It was to be determined which of 15 point defects in crystals that contain oxygen has a defect formation energy of 2.515 eV within 0.500 eV. Candidates were calculated one after the other using SIESTA at the PW91 level.

The table below gives the maximum shift of a host atom of each candidate, as obtained in earlier calculations.

| candidate | crystal structure | defect | max. shift of a host atom (Å) |
|---|---|---|---|
| Ti3WO8 | Cmmm | O vacancy (site 2 of 3), cell of 23 atoms | 0.4 |
| HfSnO4 | Cmmm | Hf-on-Sn antisite, cell of 24 atoms | 0.0 |
| Ba3ZrRu2O9 | P6_3/mmc | O vacancy (next to 2 Ru), cell of 29 atoms | 0.2 |
| MgZnO2 | R-3m | H interstitial, cell of 29 atoms | 0.2 |
| CaMgZnO3 | P3m1 | Zn vacancy, cell of 23 atoms | 0.3 |
| KNa2AuO2 | Pnnm | K vacancy, cell of 23 atoms | 0.2 |
| WMoO6 | P4mm | W-on-Mo antisite, cell of 32 atoms | 0.0 |
| MgCO3 | R-3c | O vacancy, cell of 39 atoms | 0.2 |
| TiO2 | P4_2/mnm | Ti vacancy, cell of 23 atoms | 0.5 |
| SrMoO4 | I4_1/a | Sr vacancy, cell of 23 atoms | 0.3 |
| LiPbIO | C2/m | I vacancy, cell of 23 atoms | 0.7 |
| SnO2 | P4_2/mnm | Li interstitial, cell of 25 atoms | 0.1 |
| Mg2ZnCdO4 | P3m1 | Mg vacancy (site 2 of 2), cell of 31 atoms | 0.3 |
| MgZn5O6 | P3m1 | O vacancy (site 1 of 6), cell of 35 atoms | 0.3 |
| ZrHfO4 | P-4m2 | Hf vacancy, cell of 23 atoms | 0.2 |

In earlier results for point defects in crystals that contain oxygen, candidates with a larger maximum shift of a host atom mostly showed a higher defect formation energy as well. The search is directed accordingly.

A first calculation for the W-on-Mo antisite in WMoO6 gave -0.956 eV. The value falls short of the target. Accordingly, the Li interstitial in SnO2, whose maximum shift of a host atom is larger at 0.1 Å, was calculated next and yielded -1.798 eV. The result for the Li interstitial in SnO2 moved away from the target, contrary to the rule of thumb. The maximum shift of a host atom is therefore not the only factor, and the search was continued. A result below the target was obtained, so the H interstitial in MgZnO2 was selected, having a larger maximum shift of a host atom of 0.2 Å. The calculation gave 2.704 eV. This crystal is therefore the one that was sought, and the search is ended.